Using PBE+D3 in VASP 6.6.1, we calculate the mean nearest-neighbour distance of 8 crystals of space group P6_3/mmc one after another until one reaches 2.8240 Å within 0.0200 Å. We list the known mean atomic mass of all candidates below.

```
candidate  mean atomic mass (u)
GaSe                         74
InTe                        121
InCuO2                       53
GaTe                         99
GaInGe                       86
Sn                          119
InSe                         97
GaS                          51
```

Among crystals of space group P6_3/mmc, a higher mean atomic mass mostly goes with a larger mean nearest-neighbour distance in earlier results. We use this trend to choose the next candidate.

The search begins with InCuO2, which yields 1.9377 Å.

To bring the value up, we select InTe, whose mean atomic mass of 121 u is higher, and obtain 2.8291 Å.

With this result, the search finds the crystal that matches the target of 2.8240 Å.